A target mean nearest-neighbour distance among crystals that contain germanium

We screen 13 crystals that contain germanium for a mean nearest-neighbour distance of 2.092 Å, with a tolerance of 0.030 Å. Each calculation uses rev-vdW-DF2 in VASP 6.6.1 and treats a single candidate. The following table gives the known mean atomic mass for all candidates.

| candidate | mean atomic mass (u) |
|---|---|
| Ge5Sn3Se8 (P1) | 84 |
| ZnGeSe (P3m1) | 72 |
| MgGe2Sn3O6 (P4mm) | 52 |
| GeIBr (P3m1) | 93 |
| Ge4SeS3 (Imm2) | 58 |
| VInGeC (R3m) | 63 |
| ZnCdGeO3 (P4mm) | 50 |
| Si4GeSnC4 (P3m1) | 35 |
| NbGe2AsTe5 (P3m1) | 106 |
| ScGe2SbO5 (P3m1) | 44 |
| Ge6Sn2SeS7 (Cm) | 61 |
| Ge3SnBr8 (P-6m2) | 81 |
| GeSn5O6 (P4mm) | 64 |

Among crystals that contain germanium, those with a higher mean atomic mass mostly have a larger mean nearest-neighbour distance, according to earlier results. The search uses this trend. ZnGeSe is calculated first. The result is 2.687 Å. The value lies above the target, so we move to a lower mean atomic mass. Si4GeSnC4 has 35 u and gives 1.986 Å. The last two results define a straight line. It meets the target at a mean atomic mass of roughly 41 u. We take ScGe2SbO5 (44 u), the nearest candidate left, and obtain 2.040 Å. A linear estimate from the last two results suggests a mean atomic mass near 53 u. The closest remaining candidate is MgGe2Sn3O6, with 52 u. Its result is 2.124 Å. By a linear estimate, the target corresponds to a mean atomic mass of about 49 u. ZnCdGeO3, at 50 u, is the nearest remaining choice. It yields 2.111 Å. With this result inside the tolerance, the search identifies this crystal and stops.